## Screening of crystals that contain antimony by bulk modulus

This section searches 14 crystals that contain antimony for a bulk modulus of 51.4 GPa, with a tolerance of 2.0 GPa. Each candidate is calculated in turn with PET-OMat-S using UPET 0.3.1.

The mean nearest-neighbour distance of the candidates, as obtained in earlier calculations, is summarised in the following table.

```
candidate      structure  mean nearest-neighbour distance (Å)
GaB2Sb2As           Imm2                                2.229
Ga7InSb8           F-43m                                2.704
AlGa2In2Sb5          R3m                                2.729
InBSbN              P3m1                                1.907
ZnCdSb4             F222                                2.802
Al4InSb5            Imm2                                2.711
InPd2Sb           Pmn2_1                                2.716
MgSnSbP       I2_12_12_1                                2.648
Al2B3Sb5             R3m                                2.391
Al4Ga4Sb5As3        P3m1                                2.579
Al2In4Sb3N3         P3m1                                2.339
Ni2Sb2PCl           P2_1                                2.387
MgSb2             P2_1/m                                2.957
Al2GaSb3            P3m1                                2.694
```

For crystals that contain antimony, earlier results indicate that the mean nearest-neighbour distance and the bulk modulus mostly move in opposite directions: a larger mean nearest-neighbour distance tends to accompany a smaller value of bulk modulus. The choice of candidates follows this.

The calculation for ZnCdSb4, taken first, yields 30.2 GPa. The result lies below the target. The search therefore moves to Al4Ga4Sb5As3, whose mean nearest-neighbour distance is smaller at 2.579 Å, and obtains 50.1 GPa. With this result the search for a crystal matching 51.4 GPa is complete.